For BP (zinc blende), the share of B replaced by Al is sought at which the volume per atom equals 15.6 Å³ to within 0.4 Å³. The calculations employ PBEsol and were run in GPAW 26.7.0. Runs are possible at 0, 25, 50, 75 and 100 % and at no other settings.

The initial run was made at 25 % and produced 13.7 Å³. As the value is too low and the direction of the dependence is not yet known, a second run followed at 75 %, with the result 18.0 Å³. A straight line through the last two runs reaches the target at about 47 %. The nearest available setting is 50 %, which gave 15.7 Å³. This lies within the tolerance of the target, and the search is concluded after three runs.

A summary of every run described above follows, listed in the order in which the runs were completed.

```
share replaced (%)  volume per atom (Å³)
25                                  13.7
75                                  18.0
50                                  15.7
```